The question was at which biaxial strain in the (001) plane the strain normal to the plane of Hf2TiCN2 (I4mm) reached 0.60 %, within 0.06 %. We answered it with MACE-MPA-0 calculations in MACE. Runs were possible only at -1, -0.5, +0.5 and +1 %.

We started at -0.5 %. The result was 0.29 %. The current value was too low. The next step followed from the fact that a crystal that is stretched in a plane usually gets thinner across it. We chose -1 %. It gave 0.58 %. That fell within the tolerance. No further run was needed.